### Adjustment of biaxial strain in the (0001) plane to reach the required volume per atom of Si3Ge3N8 (R-3m)

At which biaxial strain in the (0001) plane does the volume per atom of Si3Ge3N8 (R-3m) come to 9.37 Å³, within 0.01 Å³? Calculations with PBE in VASP answer this. Runs are available only at the following settings: 0, +0.5, +1 and +1.5 %.

A first calculation at 0 % returns 9.29 Å³.

Stretching a crystal usually gives it more volume. With the value too low, this points to +0.5 % as the next setting. Result: 9.37 Å³.

This satisfies the tolerance, so no further runs are needed. Total: two runs.